# Finding a target minimum direct gap among crystals that contain strontium

Calculations with r2SCAN in the unnamed plane-wave code, one candidate at a time, should find which of 14 crystals that contain strontium has a minimum direct gap of 2.39 eV within 0.10 eV.

The following table collects the formation energy of the candidates, as earlier calculations give it.

```
candidate   structure  formation energy (eV/atom)
SrTiO3            R-3                      -3.332
SrF2         fluorite                      -4.242
SrZr2PbO6       I-42m                      -3.142
SrAg2O2      I4_1/amd                      -1.284
Sr2HfPbO6        I4/m                      -2.772
Sr2CdSe2F2      P-4m2                      -2.706
SrMg2AsP         P4mm                      -1.016
SrAl2SnO6       I-42m                      -2.683
SrCaTe2        P4/mmm                      -1.964
Sr2GaSbO6      P4/mmm                      -2.429
SrCa2As2        P-3m1                      -1.407
Sr3Si2As4        C2/c                      -1.011
Sr2HfTiO6        I4/m                      -3.543
Sr2VInS6         Pmm2                      -1.373
```

Earlier results for crystals that contain strontium guide the search. In these crystals, the minimum direct gap is mostly smaller when the formation energy is higher.

For SrZr2PbO6, the first candidate, the calculated minimum direct gap is 3.91 eV.

A higher formation energy should bring the value down, so we try SrCaTe2 (-1.964 eV/atom) and find 2.07 eV.

Joining the last two results by a straight line, we expect the target at a formation energy of about -2.169 eV/atom. Sr2GaSbO6, at -2.429 eV/atom, lies nearest and gives 2.03 eV.

Sr2GaSbO6 does not follow the rule of thumb: its result lies further from the target, so more than the formation energy matters. Since the value is too low, we choose SrAl2SnO6, with a lower formation energy of -2.683 eV/atom. The calculation gives 1.49 eV.

Against the rule of thumb, SrAl2SnO6 takes us further from the target. The formation energy does not decide the outcome alone. Since the value is too low, we choose Sr2HfPbO6, with a lower formation energy of -2.772 eV/atom. The calculation gives 3.02 eV.

This is too high, so the next candidate has a higher formation energy: Sr2CdSe2F2, with -2.706 eV/atom. It gives 2.45 eV.

The crystal thus fulfils the condition, and the search ends after six runs.